What biaxial strain in the (001) plane gives TaW (Cmmm) the density we want?

At which biaxial strain in the (001) plane does the density of TaW (Cmmm) reach 17.85 g/cm³, give or take 0.03 g/cm³? Calculations with rev-vdW-DF2 in CP2K 2026.2 can answer that. The possible settings are -1.2, 0, +1.2 and +2.4 %. Runs at other values are not an option.

We start at 0 % and get 18.05 g/cm³. The value so far is too high. Since stretching a crystal usually lowers its density, the next setting to try is +2.4 %, which gives 17.63 g/cm³.

Drawing a straight line through the last two results puts the target near +1.1 %. We take +1.2 %, the closest setting on offer, and get 17.85 g/cm³. That does it. At +1.2 %, the result of 17.85 g/cm³ meets the target of 17.85 g/cm³, after three runs.